The aim was to find the biaxial strain in the (110) plane at which the density of MnAl2Co (P4/mmm) reached 5.99 g/cm³, within 0.01 g/cm³. This was determined by calculations with PBEsol in the unnamed plane-wave code. Only the settings -2.4, -1.2, 0, +1.2 and +2.4 % were open to calculation.

A first calculation at 0 % yielded 5.92 g/cm³. −2.4 % was tried next and gave 6.07 g/cm³. It had been chosen because the value was too low and because stretching a crystal usually lowers its density. The straight line through the two most recent results crossed the target near −1.1 %. At −1.2 %, the nearest available setting, the result was 6.00 g/cm³. This met the tolerance, and the search stopped after three runs.

The table below gives every run described above, in the order of execution.

| strain (%) | density (g/cm³) |
|---|---|
| 0 | 5.92 |
| −2.4 | 6.07 |
| −1.2 | 6.00 |